## Searching crystals of space group P3m1 that contain germanium for a target volume per atom

Which of 10 crystals of space group P3m1 that contain germanium has a volume per atom of 21.07 Å³, within 0.70 Å³? We calculate the volume per atom for one candidate at a time, with PET-MAD-S 1.6 in UPET.

The mean atomic mass of every candidate is already known. The table lists it.

```
candidate,mean atomic mass (u)
VGe2B,51.75
Si2Ge3Sn3,78.77
Ge3Pb,106.27
HgGeBi2,172.79
Ge2Sn,87.99
GeSn2Pb3,155.27
Ge7SnPb4,121.33
Ta5Ge3PbC3,113.82
ZrSiGe2,66.14
Si9Ge7,47.57
```

Earlier data on crystals of space group P3m1 that contain germanium show a trend. Those with a higher mean atomic mass mostly also have a larger volume per atom. We let this trend guide the search.

Si2Ge3Sn3 goes first. It gives 26.65 Å³. We need a lower value, so we move to a lower mean atomic mass. Si9Ge7 has 47.57 u and gives 21.29 Å³. This is within the tolerance of the target, and the search stops after two runs.